## The minimum direct gap of YAlO3 (R-3c) as a function of the biaxial strain in the (0001) plane

Our aim is a minimum direct gap of 7.69 eV for YAlO3 (R-3c), within 0.01 eV, by choosing the biaxial strain in the (0001) plane. We find the right setting through PBE0@PBE calculations done with GPAW. All structures had first been relaxed with PBEsol, and the calculations were then done on those structures. Only the following settings can be computed: 0, +0.5, +1 and +1.5 %.

The first run, at 0 %, gives 7.82 eV. Too high at the first, end-of-range setting. That leaves settings on one side only. The next, +0.5 %, gives 7.78 eV. By a linear estimate through the last two runs, the target lies near +1.62 %. The run at +1.5 %, the nearest available setting, gives 7.59 eV. A linear estimate from the last two runs points to about +0.97 %. The nearest setting we can use is +1 %, and it gives 7.70 eV. This value is close enough to the target, so the search is finished.

For reference, here are all of these runs again, in the order in which they were made.

```
strain (%)  minimum direct gap (eV)
0                              7.82
0.5                            7.78
1.5                            7.59
1                              7.70
```